Finding a crystal with a set band gap among crystals that contain bismuth

Our task is to find, among 10 crystals that contain bismuth, a crystal whose band gap is 1.37 eV, within 0.06 eV. Each candidate is calculated in turn with PBEsol, using FLEUR. We did not relax the structures with the same method: that step had already been done with LDA. The following table gives the mean atomic mass of all candidates, known before the search begins.

```
candidate    structure  mean atomic mass (u)
GaBi         CsCl type                   139
BaMg2Bi2         P-3m1                   121
BiSeCl            Pnma                   108
Ba3NaBiO6         R-3c                    67
BiSeBr            Pnma                   123
SnPbBi2            R3m                   186
La2TiBiO6       P4/mmm                    63
BiSeI             Pnma                   138
Ta2Nb2Bi3As         C2                   156
In2BiSb          P-4m2                   140
```

To choose the next candidate, we use a trend seen in earlier results for crystals that contain bismuth: where the mean atomic mass is higher, the band gap is mostly smaller.

Our first candidate, SnPbBi2, has a band gap of 0.00 eV.

We fall short of the target, so the next candidate is BiSeBr, with a lower mean atomic mass of 123 u. Its result is 1.42 eV.

This crystal meets the requirement, which completes the search.